The question here concerns ScN (rock salt): for what pressure is its density equal to 4.372 g/cm³, within 0.007 g/cm³? I address it with r2SCAN, as implemented in VASP. The available data are limited to the settings 0, 2, 4 and 6 GPa.

A first calculation at 6 GPa yields 4.385 g/cm³.

The value so far is too high. Since pressure raises the density, I move to 4 GPa, which gives 4.348 g/cm³. I have to conclude that none of the available settings is within the tolerance. The results for the neighbours 4 GPa and 6 GPa bracket the target of 4.372 g/cm³. Of these, 6 GPa comes closest, giving 4.385 g/cm³. A straight line through the two results would meet the target at roughly 5.3 GPa.